The task is to identify which of 13 crystals that contain tin reaches a bulk modulus of 71.30 GPa within 4.00 GPa. Calculations with SevenNet-0 in SevenNet 0.13.0 treat one candidate at a time. The table below lists the volume per atom of every candidate, taken from earlier calculations.

```
candidate                  volume per atom (Å³)
Si5GeSn3C9 (P31m)                        12.677
SnPbSO2 (P4/mmm)                         17.393
Mg2Sn (antifluorite)                     26.381
Ti5SnP6 (C2/m)                           16.358
CdSi2SnO7 (C2)                           12.400
CuAgHgSnTe4 (I-4)                        32.980
CuAg5Sn2 (Pm)                            18.668
In2GeSnO7 (Cm)                           14.367
Cu5PdSn2 (Pm)                            14.810
MnRuSn4 (I422)                           20.429
ErHgSn (half-Heusler)                    27.162
BaSnO3 (cubic perovskite)                14.685
Si6Ge4SnC (Cm)                           20.228
```

Among crystals that contain tin, a larger volume per atom mostly goes with a smaller value of bulk modulus, according to earlier results. The search makes use of this.

The first candidate is CuAgHgSnTe4, with a bulk modulus of 40.37 GPa. The result lies below the target. The search therefore moves to ErHgSn, whose volume per atom is smaller at 27.162 Å³, and obtains 61.70 GPa. A straight line through the previous two results reaches the target at a volume per atom of about 24.543 Å³. Calculating Mg2Sn, the closest remaining candidate at 26.381 Å³, gives 37.14 GPa. The result for Mg2Sn moved away from the target, against the rule of thumb, so the volume per atom does not account for everything. The search continues. Because the result is too low, Si6Ge4SnC is calculated next. Its volume per atom of 20.228 Å³ is smaller, and it yields 69.90 GPa. The crystal therefore meets the requirement, and no further candidate is examined.